Target: an effective electron mass of 0.78 mₑ within 0.06 mₑ, among 14 crystals of space group R-3m. Each candidate is calculated in turn with PBEsol in VASP.

Values of minimum direct gap for the candidates, taken from earlier calculations:

```
candidate   minimum direct gap (eV)
Zr2HfTiO8                     2.058
KRhO2                         1.640
Cs4AsF                        0.495
LiHF2                         8.325
Mg3Hg2O5                      0.559
Na4LiF5                       6.413
K4HgP2                        1.068
NaInSe2                       1.217
Y2In3N5                       1.311
LiN3                          4.117
KHF2                          6.920
Pb2TeS                        0.423
Cs4GaPCl12                    0.722
AlGaAg6F12                    0.587
```

In earlier results for crystals of space group R-3m, the effective electron mass is mostly larger where the minimum direct gap is larger. Candidates are chosen accordingly.

KHF2 comes first and gives 0.64 mₑ. The result is too low, so LiHF2 follows, with a larger minimum direct gap of 8.325 eV. It yields 0.74 mₑ. The result is within the tolerance, and this crystal is the one sought.